Crystals that contain magnesium: screening by elastic constant C13

Among 12 crystals that contain magnesium, one is sought whose elastic constant C13 equals 26.6 GPa to within 3.0 GPa. Candidates are calculated in turn with PBEsol, using the unnamed plane-wave code.

Listed below is the mean nearest-neighbour distance of each candidate, as found in earlier calculations.

| candidate | structure | mean nearest-neighbour distance (Å) |
|---|---|---|
| LiMgAs | P4/nmm | 2.61 |
| Mg2ZnCdSe4 | I-42m | 2.50 |
| Mg2AlAgSe4 | I-42m | 2.47 |
| MgCd3Se2S2 | P3m1 | 2.53 |
| Mg2InAgS4 | I-42m | 2.46 |
| MgZn4O5 | I-4m2 | 1.97 |
| MgSiP2 | I-42d | 2.32 |
| Mg2AsI | P3m1 | 2.61 |
| MgCdO2 | P-4m2 | 2.04 |
| MgSnO3 | R-3 | 2.04 |
| MgPb2S3 | P-3m1 | 2.80 |
| MgHgTe2 | R3m | 2.80 |

Among crystals that contain magnesium, a larger mean nearest-neighbour distance has generally gone together with a lower elastic constant C13 in earlier results, and the search makes use of this.

MgCd3Se2S2 is calculated first and gives 39.5 GPa.

This is too high, so a crystal with a larger mean nearest-neighbour distance is taken next: LiMgAs, whose mean nearest-neighbour distance is 2.61 Å. It gives 24.9 GPa.

This crystal is the one sought, and the search concludes after two runs.